**Strain along [100] under uniaxial stress and the volume per atom of Ba2RuSnO6 (P4/mmm)**

The question addressed here is at which strain along [100] under uniaxial stress the volume per atom of Ba2RuSnO6 (P4/mmm) comes to 14.03 Å³ within 0.01 Å³. Calculations with PBE in GPAW 26.7.0 provide the answer. Runs can be carried out at -2, -1, 0, +1 and +2 %, and at no other setting.

The search begins at -2 %, where the result is 13.81 Å³. Physical reasoning fixes the next step. The present value is too low, and stretching a crystal usually gives it more volume, so the search continues with -1 %, giving 13.88 Å³. Following a straight line through the two latest results leads to about +1.1 %. The nearest setting, +1 %, produces 14.03 Å³. This satisfies the tolerance, which concludes the search.